This entry seeks a crystal with a minimum direct gap of 2.09 eV, within 0.10 eV, among 9 crystals of space group I-42d. Each candidate is calculated in turn with evGW0@r2SCAN, using VASP. Structural relaxation had been carried out earlier with r2SCAN.

Each candidate's mean atomic mass, known beforehand, is given in the table below.

```
candidate,mean atomic mass (u)
AlAuSe2,95
InAgS2,72
NaInS2,50
BeGeAs2,58
AlCuSe2,62
LiInSe2,70
ZnGeAs2,72
LiGaSe2,59
LiInS2,46
```

The choice is guided by earlier results for crystals of space group I-42d, in which a higher mean atomic mass is mostly accompanied by a smaller minimum direct gap. The first candidate is AlAuSe2, with a minimum direct gap of 1.20 eV. The value lies below the target, so InAgS2, whose mean atomic mass of 72 u is lower, is calculated next, giving 1.48 eV. With the result below the target, AlCuSe2 follows, having a mean atomic mass of 62 u, which is lower. Its result is 2.04 eV. The result falls within the tolerance of the target, so this is the crystal being sought.